### Worked example: the biaxial strain in the (0001) plane at which Cd4Te3Se (P3m1) reaches a given mean nearest-neighbour distance

At what biaxial strain in the (0001) plane does the mean nearest-neighbour distance of Cd4Te3Se (P3m1) reach 2.7744 Å, to within 0.0020 Å? We answer this with calculations using PBE in VASP 6.6.1. Runs are available at -2, -1, 0, +1 and +2 % only, so the answer must be sought among these settings.

Starting at 0 %, the result is 2.7960 Å. As the current value is too high and stretching a crystal usually moves its atoms apart, the search moves to -1 %. This gives 2.7854 Å. A linear estimate from the last two runs puts the target at roughly -2.0 %. The nearest setting we can use is -2 %, and there the result is 2.7754 Å. This meets the target of 2.7744 Å within the tolerance, and the search ends after three runs.

The table that follows lists each run in turn, in the order in which it was made.

| strain (%) | mean nearest-neighbour distance (Å) |
|---|---|
| 0 | 2.7960 |
| -1 | 2.7854 |
| -2 | 2.7754 |